Among 13 crystals of four elements, one with a mean nearest-neighbour distance of 2.62 Å, within 0.03 Å, was sought. Each candidate was calculated in turn with PET-MAD-S 1.6 in UPET 0.3.1.

For all candidates the mean atomic mass was known in advance:

| candidate | structure | mean atomic mass (u) |
|---|---|---|
| Cu2HgGeTe4 | I-4 | 113.84 |
| Ti4TaC2N3 | R3m | 43.85 |
| ScAlIn2N4 | Cm | 44.70 |
| TaNb3AsP3 | Cm | 78.44 |
| Ti2VCN2 | Immm | 31.12 |
| ScAl2GaS6 | R3 | 36.10 |
| Zn3Bi2S2Cl8 | C2/m | 64.12 |
| YHfCu2Si4 | P4mm | 63.35 |
| ZnH8Br2N4 | C2/m | 19.29 |
| CsRe2BiO8 | P-3m1 | 70.19 |
| Al2In3As2P3 | Cm | 64.12 |
| AlIn3Cd2O8 | R-3m | 51.73 |
| InAu4Pd2Bi | P4/mmm | 165.56 |

Earlier results for crystals of four elements showed that those with a higher mean atomic mass mostly had a larger mean nearest-neighbour distance. This guided the choice of candidates.

First, InAu4Pd2Bi was calculated: 2.88 Å.

Being too high, the result pointed to a lower mean atomic mass. Cu2HgGeTe4 (113.84 u) was calculated next and gave 2.61 Å.

This crystal met the target within the tolerance, so the search ended here.